**Among crystals that contain phosphorus: a crystal with a specified estimated Vickers hardness**

The aim is to find, among 12 crystals that contain phosphorus, one with an estimated Vickers hardness of 12.59 GPa, to within 0.10 GPa. The estimated Vickers hardness is calculated with SevenNet-l3i5 in SevenNet, one candidate at a time. For each candidate, the bulk modulus from earlier calculations is as follows.

```
candidate    structure  bulk modulus (GPa)
B3AsP2          Cmc2_1              147.70
Al2Ga2As3P        Fmm2               68.08
In5As4P            R3m               49.77
AlGa4SbAs3P         Cm               60.53
Ga4SbAsP2          I-4               61.97
Al4InP5            R3m               74.38
Ga7SbAs2P4          Cm               64.16
Ga4Sb2AsP           Pm               51.46
GaIn3Sb2P2         R3m               41.54
Ga5AsP4            R3m               69.07
Al3P2N           I-4m2               92.29
In6As5P           P3m1               49.66
```

The choice is guided by earlier results for crystals that contain phosphorus: where the bulk modulus is higher, the estimated Vickers hardness is mostly higher too.

The search starts with AlGa4SbAs3P, which gives 4.57 GPa. As the value is below the target, B3AsP2 is chosen next for its higher bulk modulus of 147.70 GPa. It yields 12.61 GPa. That matches the target of 12.59 GPa within the tolerance, so this is the crystal looked for, found after two runs.